Among 9 crystals that contain sulfur, which one has a density of 7.7 g/cm³, within 0.1 g/cm³? PET-OMat-S calculations in UPET 0.3.1 are run for one candidate at a time. Known mean atomic mass for each candidate:

| candidate | structure | mean atomic mass (u) |
|---|---|---|
| Cd3Pb2SeS4 | Imm2 | 95.88 |
| BaSrNi2S6 | P-6m2 | 53.47 |
| Ti2CS | P6_3/mmc | 34.95 |
| Zn4TeSe2S | P3m1 | 72.39 |
| ZnSnSeS | P4/mmm | 73.78 |
| HfNbPb2S6 | Pmm2 | 87.82 |
| Rb2S | antifluorite | 67.67 |
| LiTaS2 | P6_3/mmc | 63.00 |
| HgPb3S4 | R-3m | 118.80 |

Among crystals that contain sulfur, those with a higher mean atomic mass mostly have a higher density. The search uses this. First candidate: HfNbPb2S6, with 5.7 g/cm³. Too low, so the search moves to a higher mean atomic mass. HgPb3S4 has 118.80 u and gives 7.7 g/cm³. Result: HgPb3S4, with 7.7 g/cm³. This meets the target.